This section searches 13 crystals of four elements for a maximum zone-centre phonon frequency without LO shift of 367 cm⁻¹, within 30 cm⁻¹. Each candidate is calculated in turn with r2SCAN in the unnamed plane-wave code. Earlier calculations give the mean nearest-neighbour distance for every candidate. They are listed below.

| candidate | structure | mean nearest-neighbour distance (Å) |
|---|---|---|
| NiCuPd4Sn2 | Pmmm | 2.695 |
| Zr2TiSnO8 | I-42m | 1.981 |
| CuAgIrRu | P3m1 | 2.639 |
| NaLiSc2Te4 | P4/mmm | 2.914 |
| KLiNb2O6 | R3m | 1.953 |
| Na2CuPS4 | I-4 | 2.296 |
| In4SbAs2P | R3m | 2.638 |
| Al2GaInO6 | R3 | 1.904 |
| Ga6Sb3As2P | P3m1 | 2.501 |
| YSc2In2N5 | R-3m | 2.309 |
| LuScNb2O8 | I-4m2 | 1.894 |
| Al2In2SbP3 | Amm2 | 2.471 |
| YSc3InN5 | I4mm | 2.241 |

Within crystals of four elements, the maximum zone-centre phonon frequency without LO shift is mostly lower where the mean nearest-neighbour distance is larger. This rule from earlier results directs the search.

The first candidate is Al2In2SbP3. Its maximum zone-centre phonon frequency without LO shift comes out as 413 cm⁻¹. This is above the target. The next crystal is Ga6Sb3As2P, whose mean nearest-neighbour distance of 2.501 Å is larger. It gives 349 cm⁻¹. This is within the tolerance. This crystal is the one sought.